Search among crystals of space group P3m1 that contain sulfur for a target minimum direct gap

Goal: find among 9 crystals of space group P3m1 that contain sulfur a crystal whose minimum direct gap is 2.2 eV, within 0.1 eV. Each candidate was calculated separately with mBJ in VASP. Structure relaxation had been done in advance, with PBEsol.

For each candidate, the mean atomic mass was known beforehand:

| candidate | mean atomic mass (u) |
|---|---|
| ZnPbSeS | 96 |
| ZnCd3Se2S2 | 78 |
| Zn3CdS4 | 55 |
| CdZnS2 | 60 |
| Cd4Te2SeS | 102 |
| ZnCd7S8 | 69 |
| Cd4TeSeS2 | 90 |
| HgPbSeS | 130 |
| CdPbSeS | 108 |

For crystals of space group P3m1 that contain sulfur, earlier results indicated that the minimum direct gap is mostly smaller where the mean atomic mass is higher. The choice was guided by this. First calculated was CdZnS2, with a minimum direct gap of 2.9 eV. Too high. The next candidate, Cd4TeSeS2, had a higher mean atomic mass of 90 u and came out at 1.2 eV. Joining the last two results by a straight line gave a mean atomic mass of about 72 u. We took ZnCd7S8, the nearest remaining candidate at 69 u, and got 2.8 eV. The last two results, on a straight line, pointed to a mean atomic mass of about 77 u. Among those left, ZnCd3Se2S2 (78 u) was nearest. Its result was 2.1 eV. So this was the crystal in question, found after four runs.